Calculations with SCAN in VASP 6.6.1 search 11 crystals of two elements for a minimum direct gap of 1.42 eV, within 0.20 eV. One candidate is calculated at a time. For all candidates, the mean atomic mass is known in advance. The values are as follows.

```
candidate	mean atomic mass (u)
CaCl2 (Pnnm)	37
HfO2 (I4_1/amd)	70
SiO2 (P6_322)	20
HfO2 (P4_2/mnm)	70
AlAs (Pa-3)	51
BN (zinc blende)	12
CdSe (zinc blende)	96
SiGe2 (C2/m)	58
PbTe (NiAs type)	167
SrO (rock salt)	52
GeSe (R3m)	76
```

In crystals of two elements, the mean atomic mass and the minimum direct gap mostly move in opposite directions, as earlier results show. Those with a higher mean atomic mass thus tend to have a smaller minimum direct gap. This guided the search.

1. The first calculation, for PbTe, gives 0.30 eV.
2. This lies below the target. A lower mean atomic mass is needed. CdSe has 96 u and gives 0.93 eV.
3. The last two results define a straight line. It reaches the target near a mean atomic mass of 41 u. CaCl2, with 37 u, is closest. It yields 6.08 eV.
4. A straight line through the two latest results points to a mean atomic mass near 90 u. GeSe has a mean atomic mass of 76 u, the closest among those left. The result is 0.50 eV.
5. The result is too low. The next crystal, SiGe2, has a lower mean atomic mass of 58 u. It yields 1.29 eV.

The crystal meets the condition. The search took five runs.